The task is to find, among 13 crystals of space group C2/m, one with a minimum direct gap of 1.30 eV ± 0.04 eV. Candidates are calculated one after another with r2SCAN+D3(BJ) in VASP. For each candidate, the table lists the mean nearest-neighbour distance obtained in earlier calculations.

```
candidate,mean nearest-neighbour distance (Å)
HfSn3S8,2.5544
Bi2TeSe2,2.9276
W2TeS3,2.4531
BiSbTe3,3.0424
Zr2TiSe6,2.6157
GeSeS,2.4548
NbBr4,2.5330
Sc6Te7Se2,2.7529
InCuBr4,2.6545
SnH4N2F2,1.3097
BiBr,2.9405
ZrHf4S10,2.5350
SnSeS,2.6141
```

The choice of candidates is guided by a trend seen in earlier results for crystals of space group C2/m: where the mean nearest-neighbour distance is larger, the minimum direct gap is mostly smaller. W2TeS3 is calculated first, and its minimum direct gap is 1.48 eV. The value is too high. We move to a larger mean nearest-neighbour distance and take ZrHf4S10 (2.5350 Å), which gives 1.31 eV. That is within the tolerance, so this is the crystal the search was meant to find.